**Search among crystals of space group R-3 for a given elastic constant C12**

Sought among 10 crystals of space group R-3: an elastic constant C12 of 111.2 GPa, within 4.0 GPa. Candidates are calculated one at a time with PBE in VASP.

The formation energy of the candidates, from earlier calculations:

| candidate | formation energy (eV/atom) |
|---|---|
| CaSnO3 | −2.266 |
| ZnSiCl6 | −0.915 |
| CaPdBr6 | −0.920 |
| ZnSiO3 | −2.130 |
| Zr8O13 | −3.112 |
| LiBiO3 | −1.206 |
| ZnSnCl6 | −0.914 |
| ZnPbCl6 | −0.745 |
| ZnGeCl6 | −0.772 |
| Li2MgC2O6 | −1.982 |

In earlier results for crystals of space group R-3, formation energies and elastic constants C12 mostly move in opposite directions: a higher formation energy usually means a lower elastic constant C12. This guides the choice.

For ZnGeCl6, the first candidate, elastic constant C12 is 13.1 GPa. Since the result falls short, the next pick has a lower formation energy: CaSnO3 at −2.266 eV/atom, yielding 109.8 GPa. Close enough to 111.2 GPa, so this is the crystal sought.